### Selecting from crystals that contain tin by band gap

Problem: which of the 13 crystals that contain tin has a band gap of 2.396 eV, to within 0.200 eV? The band gap is calculated with HSE06 in VASP, one candidate at a time. Before these calculations, the structures were relaxed with PBEsol. The table gives the known mean atomic mass of each candidate.

| candidate | structure | mean atomic mass (u) |
|---|---|---|
| BaSrHfSnO6 | I-4 | 61.8 |
| BaSrSnO4 | Cmc2_1 | 58.2 |
| Cs2SnPbCl6 | P4/mmm | 80.4 |
| Ge2SnSe3 | P3m1 | 83.5 |
| Ag2HgSnSe4 | I-42m | 106.4 |
| SnF2 | P4_12_12 | 52.2 |
| Ti2SnPb3O9 | Cmm2 | 65.3 |
| MgSnO3 | R-3 | 38.2 |
| Si3Sn | P3m1 | 50.7 |
| ScAuSn | half-Heusler | 120.2 |
| HfCdCuSnO6 | R3 | 56.9 |
| Sn4Te3S5 | Cm | 84.8 |
| Sr2TiSnO6 | I4/m | 43.8 |

We are guided by earlier results for crystals that contain tin: where the mean atomic mass is higher, the band gap is mostly smaller. First, BaSrSnO4: 4.396 eV. Too high, so Cs2SnPbCl6 is tried next, with its higher mean atomic mass of 80.4 u. Result: 1.768 eV. Since the value falls short of the target, we choose a lower mean atomic mass: Ti2SnPb3O9 (65.3 u), which gives 3.425 eV. Result: no crystal found. On the evidence so far and the rule behind the search, the mean atomic mass of the crystal sought is expected to lie between 65.3 u and 80.4 u. The remaining candidates all fall outside this range. For reference, the closest value was 1.768 eV, obtained for Cs2SnPbCl6.